The question is at which biaxial strain in the (0001) plane the density of NbCr2AlSe6 (R3) reaches 5.825 g/cm³, within 0.006 g/cm³. I answer it with PBEsol calculations in VASP 6.6.1. The available runs cover -0.75, 0, +0.75 and +1.5 %, with nothing in between.

Starting at 0 %, I get a value of 5.912 g/cm³.

So far the value comes out too high. I choose +0.75 % next because stretching a crystal usually lowers its density, and it gives 5.870 g/cm³.

Drawing a straight line through the last two results, I expect the target near +1.55 %. I run the nearest available setting, +1.5 %, and get 5.829 g/cm³.

It falls within the tolerance, which ends the search after three runs.